## Oxygen interstitials: screening by defect formation energy

The aim is a defect formation energy of 1.198 eV, within 0.100 eV, among 12 oxygen interstitials. Each candidate gets its own r2SCAN+D3(BJ)-ATM calculation in the unnamed code.

From earlier runs, the maximum shift of a host atom of each candidate is as follows.

| candidate | crystal structure | defect | max. shift of a host atom (Å) |
|---|---|---|---|
| Ga4CdO7 | C2/c | O interstitial, cell of 25 atoms | 0.792 |
| Ba2IrO4 | I4/mmm | O interstitial, cell of 36 atoms | 0.302 |
| Be4CdSe2S3 | R3m | O interstitial, cell of 41 atoms | 0.421 |
| OsMo3 | Pm-3n | O interstitial, cell of 33 atoms | 0.227 |
| YAl2 | cubic Laves | O interstitial, cell of 49 atoms | 0.184 |
| ScInSiGeO7 | P1 | O interstitial, cell of 34 atoms | 0.913 |
| PtSnSe2S2 | P3m1 | O interstitial, cell of 25 atoms | 0.456 |
| AlGa2InO6 | R3 | O interstitial, cell of 41 atoms | 0.675 |
| PdPt | P4/mmm | O interstitial, cell of 33 atoms | 0.284 |
| Sr3GeO5 | P-43m | O interstitial, cell of 37 atoms | 0.142 |
| CaF2 | fluorite | O interstitial, cell of 25 atoms | 1.623 |
| GeSnO4 | Cmmm | O interstitial, cell of 25 atoms | 0.704 |

Guiding the choice: in earlier results for oxygen interstitials, those with a larger maximum shift of a host atom mostly had a higher defect formation energy. First candidate: the O interstitial in Ba2IrO4, with a defect formation energy of 1.306 eV. The result lies above the target, so the search moves to a smaller maximum shift of a host atom. The O interstitial in PdPt, at 0.284 Å, gives 1.183 eV. Close enough to 1.198 eV. This crystal is the one, found after two runs.